# Search among films with (100) faces for a given work function

Among 11 films with (100) faces, one with a work function of 3.46 eV, within 0.05 eV, is sought. The work function is obtained with PBE in GPAW, one candidate per run.

Earlier calculations give the mean nearest-neighbour distance for every candidate, as shown in the following table.

| candidate | crystal structure | film | mean nearest-neighbour distance (Å) |
|---|---|---|---|
| TiMoSi2Ge2(100) | C2 | 8.4 Å | 2.561 |
| GeSn(100) | Fmmm | 11.0 Å | 2.748 |
| WSiGe(100) | I4mm | 8.2 Å | 2.598 |
| BaAl4(100) | I4/mmm | 11.4 Å | 2.860 |
| TiAl4(100) | – | 11 Å, Al at the surface | 2.728 |
| TiMo(100) | Cmmm | 9.5 Å | 2.622 |
| Ti2PdPt(100) | – | 9 Å, Pd at the surface | 2.696 |
| Pt2SiGe(100) | Pmn2_1 | 3.7 Å | 2.471 |
| Y3Ag2(100) | P4/mbm | 12.5 Å | 2.994 |
| ZrNiGe2(100) | Pmn2_1 | 3.9 Å | 2.513 |
| TiNbO4(100) | I-4m2 | 3.9 Å | 1.882 |

The candidates are films with (100) faces. For such films with (100) faces, earlier results link a larger mean nearest-neighbour distance with a smaller work function in most cases. The choice relies on this link.

The first calculation, for TiNbO4(100), yields a work function of 3.98 eV. Above target. Next is Pt2SiGe(100), chosen for its larger mean nearest-neighbour distance (2.471 Å), with the result 4.84 eV. For Pt2SiGe(100), the result departs from the rule of thumb and moves away from the target. Factors besides mean nearest-neighbour distance play a role here. The search proceeds. Since the value is above the target, a crystal with a larger mean nearest-neighbour distance is chosen next. This is Y3Ag2(100) (2.994 Å), which gives 3.43 eV. The value falls inside the tolerance. This is the crystal the search was for.